## Selection of a crystal with a target band gap from crystals that contain arsenic

The question addressed here is which of 8 crystals that contain arsenic has a band gap of 0.77 eV, within 0.05 eV. The band gap is calculated with HSE06 in VASP 6.6.1, one candidate at a time. The crystal structures used here had previously been relaxed with r2SCAN.

Prior to the search, the mean atomic mass of each candidate is known. These values are given below.

<table>
<tr><th>candidate</th><th>structure</th><th>mean atomic mass (u)</th></tr>
<tr><td>AlGaInAs3</td><td>Cc</td><td>72.72</td></tr>
<tr><td>Al3Ga3As4P2</td><td>P1</td><td>54.31</td></tr>
<tr><td>Al3BAsP3</td><td>Pmm2</td><td>32.45</td></tr>
<tr><td>GaIn4As5</td><td>R3m</td><td>90.36</td></tr>
<tr><td>In2AgAsSe2</td><td>I-4m2</td><td>95.06</td></tr>
<tr><td>Cu3AsSe4</td><td>Amm2</td><td>72.68</td></tr>
<tr><td>GaIn2As2P</td><td>I-4m2</td><td>80.03</td></tr>
<tr><td>Ga5As4P</td><td>Imm2</td><td>67.93</td></tr>
</table>

In earlier results for crystals that contain arsenic, the mean atomic mass and the band gap mostly move in opposite directions: a higher mean atomic mass goes with a smaller band gap. This is used to select candidates.

1. The search begins with Cu3AsSe4, which gives 0.00 eV.
2. This is too low, so a crystal with a lower mean atomic mass is taken next: Al3Ga3As4P2, whose mean atomic mass is 54.31 u. It gives 2.15 eV.
3. A straight line through the last two results puts the target at a mean atomic mass of about 66.10 u. Of the remaining candidates, Ga5As4P comes nearest (67.93 u), and it gives 1.63 eV.

The search ends here without a match. Taken together with the guiding rule, the results so far place the mean atomic mass of the wanted crystal between 67.93 u and 72.68 u, yet none of the untried candidates falls in this interval. The closest result, obtained after three runs, was that of Cu3AsSe4, at 0.00 eV.